Search among crystals with the Heusler structure for a wanted minimum direct gap

Among 8 crystals with the Heusler structure, we looked for a crystal with a minimum direct gap of 6.27 eV, within 0.20 eV. Each candidate was calculated separately with G0W0@PBE in ABINIT. The crystal structures had been relaxed beforehand with PBEsol. The table below gives the mean atomic mass of every candidate, which was known beforehand.

<table>
<tr><th>candidate</th><th>mean atomic mass (u)</th></tr>
<tr><td>KNa2As</td><td>40.00</td></tr>
<tr><td>Cs2IBr</td><td>118.16</td></tr>
<tr><td>CsNa2P</td><td>52.47</td></tr>
<tr><td>KNa2Sb</td><td>51.71</td></tr>
<tr><td>CsNa2As</td><td>63.45</td></tr>
<tr><td>Cs2BrCl</td><td>95.29</td></tr>
<tr><td>CsK2Sb</td><td>83.22</td></tr>
<tr><td>NaLi2P</td><td>16.96</td></tr>
</table>

The choice of the next candidate followed earlier results for crystals with the Heusler structure, in which a higher mean atomic mass was mostly accompanied by a larger minimum direct gap.

The calculation for the first candidate, KNa2Sb, gave 1.53 eV.

That was too low, so a crystal with a higher mean atomic mass came next: Cs2IBr, whose mean atomic mass was 118.16 u. It gave 6.25 eV.

With this result close enough to 6.27 eV, the search among the crystals was complete.